At which share of Si replaced by Ge does SiC (zinc blende) have a lattice parameter a of 4.4500 Å, within 0.0100 Å? Calculations with r2SCAN+D3(BJ) in GPAW provide the answer. Runs exist for 0, 25, 50, 75 and 100 % and for no other settings, so the question has to be answered on this grid.

We start at 0 % and obtain 4.3517 Å. Since the first run, made at the end of the range, gave a value that was too low, every setting that could raise it lies on the same side. We take 50 % next and find 4.4558 Å. This agrees with the target within the tolerance, which concludes the search.